This search looked for the biaxial strain in the (001) plane that brought the volume per atom of Sc2GeTe2Se2 (I-4m2) to 25.152 Å³, within 0.080 Å³, using r2SCAN calculations in VASP. Only -3.6, -2.4, -1.2 and 0 % were available as settings for the runs.

The first run, at 0 %, gave 26.199 Å³. The value so far was too high. Since stretching a crystal usually gives it more volume, the next run used −2.4 %, which gave 25.137 Å³. That value was close enough to 25.152 Å³, and the search stopped there, having taken two runs. An interpolation between the results placed exactly 25.152 Å³ at about −2.37 %.